Screening crystals that contain titanium for a target degree of spin polarisation near the Fermi level

The task is to find which of 13 crystals that contain titanium has a degree of spin polarisation near the Fermi level of 69.54 %, within 3.00 %. The degree of spin polarisation near the Fermi level is calculated for one candidate at a time with LAK in VASP 6.6.1. Before these calculations, all structures were relaxed with PBE. The mean atomic mass of each candidate is already known and is listed below.

| candidate | structure | mean atomic mass (u) |
|---|---|---|
| YTiO3 | R-3c | 37 |
| TiAlCoPt | Pmmm | 82 |
| TiVO4 | I-4m2 | 27 |
| Sm2TiAlO6 | R-3 | 47 |
| TiNbO4 | I-4m2 | 34 |
| Ti3Pb3S2O2 | C2 | 86 |
| BaHfTi2O6 | P4/mmm | 51 |
| TiAl2Co2 | I4/mmm | 44 |
| PrTiSO2 | P4/mmm | 51 |
| TiTaO4 | P-4m2 | 49 |
| TiCo | CsCl type | 53 |
| TiAlCoAg | P4mm | 60 |
| TiAlCoNi | P4mm | 48 |

Earlier results show that for crystals that contain titanium the degree of spin polarisation near the Fermi level is mostly lower when the mean atomic mass is higher. The choice of candidates follows this trend. Sm2TiAlO6 is calculated first. Its degree of spin polarisation near the Fermi level is 99.99 %. As the result lies above the target, TiAlCoAg is chosen next for its higher mean atomic mass of 60 u. It yields 44.11 %. From the last two results, a linear estimate locates the target at a mean atomic mass of about 54 u. TiCo, at 53 u, is the closest candidate left and gives 70.92 %. The result agrees with the target of 69.54 % within the tolerance, and this crystal is therefore the one that was sought.